**Screening crystals of space group I-4m2 for a set minimum direct gap**

Which of 14 crystals of space group I-4m2 has a minimum direct gap of 0.42 eV, within 0.10 eV? We calculate the minimum direct gap of one candidate at a time with r2SCAN in GPAW 26.7.0. Each candidate's formation energy comes from earlier calculations and appears in the table below.

| candidate | formation energy (eV/atom) |
|---|---|
| Al2InSbP2 | −0.4266 |
| Lu2ScInN4 | −1.5230 |
| ScNbSi2O8 | −3.1125 |
| CaZn2O3 | −2.0226 |
| Y2H2C | −0.3409 |
| AlIn2SbP2 | −0.3732 |
| Al3SbAs2 | −0.4847 |
| HfBN2Cl | −1.3541 |
| ZrBN2Cl | −1.3634 |
| Si2Sn | 0.1440 |
| TiBN2Cl | −1.0042 |
| KGaF4 | −2.8395 |
| AlIn2Sb3 | −0.2467 |
| Al2CuAsSe2 | −0.7026 |

Among crystals of space group I-4m2, a higher formation energy mostly goes with a smaller minimum direct gap, according to earlier results. The search uses this to pick its next candidate. We begin with Al3SbAs2, which gives 1.64 eV. Too high. We turn to AlIn2Sb3, whose formation energy is higher at −0.2467 eV/atom, and obtain 0.62 eV. Since the value lies above the target, we choose Si2Sn for its higher formation energy, 0.1440 eV/atom. Its result is 0.47 eV. This is the crystal the search is after, found after three runs.